The aim here is to find the biaxial strain in the (100) plane that gives In7Au4Bi (Amm2) a mean nearest-neighbour distance of 2.903 Å within 0.001 Å. All calculations were done with PBE in VASP. Only 0, +0.8, +1.6 and +2.4 % can be used as settings.

Starting at +0.8 %, I obtain 2.896 Å.

At this point the result was too low. It is known that stretching a crystal usually moves its atoms apart, so the next run used +2.4 % and gave 2.903 Å.

This is within the tolerance of the target, so I stopped the search here.